### Tuning the mean nearest-neighbour distance of NbSO (single layer) by biaxial strain in its plane

The question was at which biaxial strain in its plane the mean nearest-neighbour distance of NbSO (single layer) reaches 2.2554 Å, within 0.0020 Å. We answered it with PET-OMat-S calculations in UPET 0.3.1. Only the settings -2.4, -1.2, 0, +1.2 and +2.4 % were available for the runs.

At -1.2 %, the first calculation gave 2.2350 Å.

Because stretching a crystal usually moves its atoms apart and the last result was too low, the next setting followed directly: 0 %. Its run gave 2.2448 Å.

A straight line through the last two runs reached the target at about +1.3 %. The nearest available setting was +1.2 %, which gave 2.2557 Å.

The search ended at +1.2 %, where the value of 2.2557 Å met the target.